At which share of Ga replaced by Al does the density of Ga3InAs3P (Pm) come to 4.0 g/cm³, within 0.1 g/cm³? We run r2SCAN calculations in VASP 6.6.1 to find out. At present the workflow accepts just the settings 0, 33.3, 66.7 and 100 %.

The first result is 5.1 g/cm³, at 0 %.

At the outermost setting the first run gives a value that is too high. The remaining candidates all lie on one side, and the next run, with 33.3 %, gives 4.8 g/cm³.

The last step goes the right way but not far enough, so we continue to 66.7 %. It gives 4.4 g/cm³.

Still short of the target, we push further to 100 %, which gives 4.0 g/cm³.

The run at 100 % gives 4.0 g/cm³ and meets the target of 4.0 g/cm³. The search takes four runs.